The task is to find, among 8 crystals of space group P-42m, one whose Debye temperature is 355.4 K, within 4.0 K. I calculate candidates one by one with GFN1-xTB in tblite 0.8.0. We already have the volume per atom for every candidate from earlier calculations. They are:

```
candidate   volume per atom (Å³)
Al4SbAsP2                   22.2
Si6SnPb                     25.2
SiGe5C2                     18.1
In4AsP2N                    24.3
Ga4SbAsP2                   24.3
Al2GaBAs4                   19.8
Si2Ge5C                     20.8
Sc2Ga5InN8                  11.9
```

I let earlier results for crystals of space group P-42m guide the choice. In those, the Debye temperature is mostly lower where the volume per atom is larger.

For In4AsP2N, the first candidate, the Debye temperature comes out at 224.8 K.

That is too low, so I take a crystal with a smaller volume per atom next: Sc2Ga5InN8, whose volume per atom is 11.9 Å³. It gives 384.7 K.

Since the result lies above the target, I pick SiGe5C2, whose volume per atom is larger at 18.1 Å³. It gives 393.0 K.

Against the rule of thumb, SiGe5C2 takes me further from the target. Clearly more than the volume per atom matters. Since the result lies above the target, I pick Si2Ge5C, whose volume per atom is larger at 20.8 Å³. It gives 357.9 K.

That is within the tolerance, so this is the crystal the search was for.